Which of 12 crystals of space group Pmm2 has a formation energy of −0.63 eV/atom, within 0.09 eV/atom? The formation energy is calculated with PBEsol in the unnamed code, one candidate at a time.

The table lists the mean nearest-neighbour distance of each candidate from earlier calculations.

```json
[
  {"candidate": "Zr2TaMoSi4", "mean nearest-neighbour distance (Å)": 2.588},
  {"candidate": "Hf3Nb", "mean nearest-neighbour distance (Å)": 2.964},
  {"candidate": "Ti2TaMoSi4", "mean nearest-neighbour distance (Å)": 2.595},
  {"candidate": "Hf3Ta", "mean nearest-neighbour distance (Å)": 2.952},
  {"candidate": "ZrNbGe2O6", "mean nearest-neighbour distance (Å)": 1.987},
  {"candidate": "TaWMo2As4", "mean nearest-neighbour distance (Å)": 2.545},
  {"candidate": "Ti2Al3Rh", "mean nearest-neighbour distance (Å)": 2.710},
  {"candidate": "Zn6Te2SeS3", "mean nearest-neighbour distance (Å)": 2.410},
  {"candidate": "ZrTiGe2O6", "mean nearest-neighbour distance (Å)": 1.944},
  {"candidate": "RbCeSeO", "mean nearest-neighbour distance (Å)": 2.545},
  {"candidate": "Sr2NbSbO6", "mean nearest-neighbour distance (Å)": 2.040},
  {"candidate": "In6Sb5P", "mean nearest-neighbour distance (Å)": 2.731}
]
```

Earlier data on crystals of space group Pmm2 show that the formation energy is mostly higher where the mean nearest-neighbour distance is larger. This holds for crystals of space group Pmm2 and directs the search.

The first candidate is Hf3Ta, with a formation energy of 0.13 eV/atom. Too high, so the search moves to a smaller mean nearest-neighbour distance. Ti2Al3Rh, with 2.710 Å, gives −0.55 eV/atom. This crystal satisfies the target, and no further candidates are needed.